**A search by band gap among crystals of space group I-42d**

Question: which of 8 crystals of space group I-42d has a band gap of 2.0 eV, within 0.3 eV? The band gap is calculated with HSE12s in VASP, one candidate at a time. Structures: relaxed first with r2SCAN, a separate method.

The mean atomic mass of each candidate is already known:

| candidate | mean atomic mass (u) |
|---|---|
| AgBO2 | 37.7 |
| SiSnP2 | 52.2 |
| NaBO2 | 16.4 |
| CdSiP2 | 50.6 |
| LiBO2 | 12.4 |
| AgGaS2 | 60.4 |
| GaAgTe2 | 108.2 |
| SiPbP2 | 74.3 |

In crystals of space group I-42d, the band gap is mostly smaller where the mean atomic mass is higher. Earlier results show this, and we use it to choose.

The first candidate is SiPbP2. Its band gap comes out at 0.2 eV. Since the result is too low, the next candidate has a lower mean atomic mass. This is SiSnP2, with 52.2 u. Its result: 0.0 eV. For SiSnP2 the value went the wrong way. The rule of thumb failed here. The mean atomic mass is not the only factor. The search continues. Since the result is too low, the next candidate has a lower mean atomic mass. This is AgBO2, with 37.7 u. Its result: 3.2 eV. Linear estimate from the last two results: a mean atomic mass of about 43.1 u. The nearest remaining candidate is CdSiP2 (50.6 u). Result: 2.0 eV. The tolerance is met, so this is the crystal we wanted.